Search over thickness of a film with (111) faces for a wanted ionisation energy in Mg2Sn (antifluorite)

For Mg2Sn (antifluorite), find the thickness of a film with (111) faces that gives an ionisation energy of 3.756 eV, within 0.020 eV. Method LDA, program Quantum ESPRESSO. Geometries come from an earlier relaxation with PBE. Only 3.9, 7.9, 11.8 and 15.7 Å are available as settings.

Run 1, at 15.7 Å, gives 3.582 eV. Too low at the first run, which used the outermost setting. The next run therefore uses 7.9 Å and gives 3.768 eV. This is within tolerance, and the search ends after two runs.